The task is to identify, from 10 crystals that contain molybdenum, a crystal whose elastic constant C44 equals 49.2 GPa within 3.0 GPa. I proceed candidate by candidate, calculating the elastic constant C44 with PET-OMat-S in UPET.

From earlier calculations, the volume per atom of each candidate is already known. I list these values in the following table.

```
candidate     structure  volume per atom (Å³)
Al3Mo5           I4/mcm                  15.4
FeNiMo             P3m1                  12.9
AlCo4Mo           F-43m                  11.8
ZrMoTe8            P422                  30.5
MnAl9CdMo         P-6m2                  16.8
Al5RhWMo         P4/mmm                  15.1
TiMoC             I-4m2                  13.0
Ga7Mo             Fm-3m                  16.4
WMoSi      half-Heusler                  17.8
Ti2NiMo          P4/mmm                  14.7
```

My choice is guided by earlier results for crystals that contain molybdenum, in which those with a larger volume per atom mostly show a lower elastic constant C44.

The search starts with Ti2NiMo. Its elastic constant C44 is 24.7 GPa.

Since the value falls short of the target, the next candidate should have a smaller volume per atom. I chose AlCo4Mo (11.8 Å³) and obtained 102.7 GPa.

From the last two results, a linear estimate gives a volume per atom of about 13.8 Å³ for the target. The candidate left with the closest volume per atom is TiMoC (13.0 Å³), and it gives 51.2 GPa.

This is the crystal I was looking for, so the search ends here, after three runs.